Using PBE in SIESTA, candidates from 8 crystals of three elements are calculated one after the other until one has a density within 0.100 g/cm³ of 12.392 g/cm³.

Candidates and their known mean atomic mass:

```
candidate     structure  mean atomic mass (u)
In5As2P3          I-4m2                 81.69
Na3GaO3            C2/m                 26.67
Al4Ni3Ag           Cmmm                 48.98
LiAsF6              R-3                 24.48
Si5Ge8Sn3            Cm                 67.35
HfNiPb     half-Heusler                148.13
Si4GeSn3             Cm                 67.64
MnInO3              R3m                 43.55
```

Within crystals of three elements, earlier results mostly pair a higher mean atomic mass with a higher density. The selection follows this. Starting with MnInO3, the result is 5.941 g/cm³. The result lies below the target, so the search moves to a higher mean atomic mass. HfNiPb, at 148.13 u, gives 12.334 g/cm³. This is the crystal we were looking for, so the search stops here.